On the pressure required for a given density of AlGaSbAs (R3m)

The question is at which pressure the density of AlGaSbAs (R3m) reaches 4.78 g/cm³, within 0.01 g/cm³. I approached it with PBE calculations in VASP 6.6.1. Calculations can only be run at the following settings: 0, 1, 2 and 3 GPa.

At 0 GPa, the calculation gives 4.56 g/cm³. Because pressure raises the density, and the current value is too low, the appropriate next step is 2 GPa. The run there gives 4.72 g/cm³. A straight line through the last two runs reaches the target at about 2.8 GPa. The nearest available setting is 3 GPa, which gave 4.79 g/cm³. This lies within the tolerance, so the search ends here.

The full set of runs, in the order in which they were carried out, is given below.

| pressure (GPa) | density (g/cm³) |
|---|---|
| 0 | 4.56 |
| 2 | 4.72 |
| 3 | 4.79 |